Pressure and the mean nearest-neighbour distance of GaAlP2 (P3m1): locating a target value

Find the pressure for which the mean nearest-neighbour distance of GaAlP2 (P3m1) equals 2.334 Å, within 0.003 Å. The calculations use SCAN and run in GPAW. Calculations are available only at 0, 2, 4 and 8 GPa.

At 0 GPa, the first calculation gives 2.367 Å.

We have a value that is too high. It is known that pressure usually brings the atoms closer together. This points to 4 GPa as the next setting. That run gives 2.336 Å.

The result lies within the tolerance. We are done after two runs.